Here is the search for an elastic constant C33 of 263.77 GPa, within 10.00 GPa, among 15 crystals that contain gallium. The elastic constant C33 was calculated for one candidate at a time, with SevenNet-0 in SevenNet.

From earlier calculations, the volume per atom of each candidate is as follows:

| candidate | structure | volume per atom (Å³) |
|---|---|---|
| YGaIn2O6 | R3 | 12.8 |
| Zn2GaAgS4 | I-42m | 21.2 |
| GaAgO2 | R-3m | 12.6 |
| Al2Ga3Sb2As3 | I-4m2 | 26.1 |
| GaAuTeSe | R3m | 28.7 |
| Sc2Al3GaIn2O12 | R3 | 10.6 |
| ScZnGaC2 | P-4m2 | 13.6 |
| AlGaCu2Se4 | P-3m1 | 23.1 |
| LuAlGa2O6 | R3 | 10.5 |
| AlGaCoRu | P4mm | 12.8 |
| GaInCu2O4 | P-3m1 | 12.8 |
| GaInSn2O6 | R3 | 13.1 |
| Al3GaH12 | R-3m | 11.8 |
| MgGa2Te4 | I-4 | 33.2 |
| Ga2GeS | I-42d | 22.9 |

Earlier results for crystals that contain gallium show that those with a larger volume per atom mostly have a lower elastic constant C33, and I used that to guide the choice.

The first candidate was Al2Ga3Sb2As3, with an elastic constant C33 of 73.49 GPa. Too low, so I moved to a crystal with a smaller volume per atom, namely GaInSn2O6 (13.1 Å³), which gave 177.33 GPa. Since the result is below the target, I picked LuAlGa2O6, whose volume per atom is smaller, at 10.5 Å³. It came out at 258.30 GPa. So this is the crystal in question, and the search ended after three runs.